**Matching a target change in volume per atom within a set of gallium-doped crystals**

Among 15 gallium-doped crystals, we look for a change in volume per atom of -0.826 %, give or take 0.100 %. The candidates are calculated one after another using PBEsol in VASP 6.6.1. Earlier work has given us the distance to the site's neighbours for all candidates, shown in the following table.

```json
[
  {"candidate": "Ti3Sn", "crystal structure": "P6_3/mmc", "defect": "Ga-doped, cell of 24 atoms", "mean distance to neighbours (Å)": 2.8417},
  {"candidate": "Zn2SiO4", "crystal structure": "I-42d", "defect": "Ga-doped, cell of 28 atoms", "mean distance to neighbours (Å)": 1.8395},
  {"candidate": "AlInAg2Se4", "crystal structure": "I-4", "defect": "Ga-doped, cell of 32 atoms", "mean distance to neighbours (Å)": 2.4265},
  {"candidate": "CdZnS2", "crystal structure": "R3m", "defect": "Ga-doped, cell of 28 atoms", "mean distance to neighbours (Å)": 2.4295},
  {"candidate": "Al5Cd2", "crystal structure": "I4/mmm", "defect": "Ga-doped, cell of 35 atoms", "mean distance to neighbours (Å)": 2.9483},
  {"candidate": "SiPbC2", "crystal structure": "P3m1", "defect": "Ga-doped, cell of 36 atoms", "mean distance to neighbours (Å)": 2.1103},
  {"candidate": "BeCdGe2P4", "crystal structure": "I-4", "defect": "Ga-doped, cell of 40 atoms", "mean distance to neighbours (Å)": 2.3681},
  {"candidate": "Mg4TeO7", "crystal structure": "F-43m", "defect": "Ga-doped, cell of 24 atoms", "mean distance to neighbours (Å)": 1.8584},
  {"candidate": "HgCdTe2", "crystal structure": "P3m1", "defect": "Ga-doped, cell of 36 atoms", "mean distance to neighbours (Å)": 2.6976},
  {"candidate": "BaAl2Sb2O7", "crystal structure": "R32", "defect": "Ga-doped, cell of 48 atoms", "mean distance to neighbours (Å)": 1.8369},
  {"candidate": "SiGe4SnN8", "crystal structure": "C2/m", "defect": "Ga-doped, cell of 28 atoms", "mean distance to neighbours (Å)": 1.9592},
  {"candidate": "HfSiO4", "crystal structure": "F-43m", "defect": "Ga-doped, cell of 24 atoms", "mean distance to neighbours (Å)": 1.8112},
  {"candidate": "SiGe", "crystal structure": "R3m", "defect": "Ga-doped, +2.4% biaxial strain in the (0001) plane, cell of 32 atoms", "mean distance to neighbours (Å)": 2.4491},
  {"candidate": "Al2InN3", "crystal structure": "P3m1", "defect": "Ga-doped, cell of 36 atoms", "mean distance to neighbours (Å)": 1.9833},
  {"candidate": "MoSiC2", "crystal structure": "R3m", "defect": "Ga-doped, cell of 28 atoms", "mean distance to neighbours (Å)": 2.0439}
]
```

Among gallium-doped crystals, a larger distance to the site's neighbours has mostly gone with a smaller change in volume per atom in earlier results, which helps us decide what to try. First up is Ga-doped MoSiC2. Its change in volume per atom is 1.260 %. We need to come down, so we try a larger distance to the site's neighbours: Ga-doped HgCdTe2 at 2.6976 Å, which gives -0.293 %. A linear estimate from the last two results points to a distance to the site's neighbours near 2.9220 Å. Among those left, Ga-doped Al5Cd2 is closest with 2.9483 Å, and its result is -0.783 %. With this result within the tolerance, we have found our crystal after three runs in total.